Goal: a volume per atom of 11.15 Å³ for ZrWC2 (P-6m2), within 0.04 Å³, by varying the biaxial strain in the (0001) plane. All runs use PBEsol in GPAW 26.7.0. Runs are possible only at -2, -1, 0, +1 and +2 %.

Run 1 at 0 %: 11.51 Å³. So far the value is too high. Given that stretching a crystal usually gives it more volume, -1 % is run next and produces 11.32 Å³.

A straight line through the last two runs reaches the target at about -1.9 %. The nearest available setting, -2 %, gives 11.13 Å³. With this result inside the tolerance, the search for 11.15 Å³ is complete.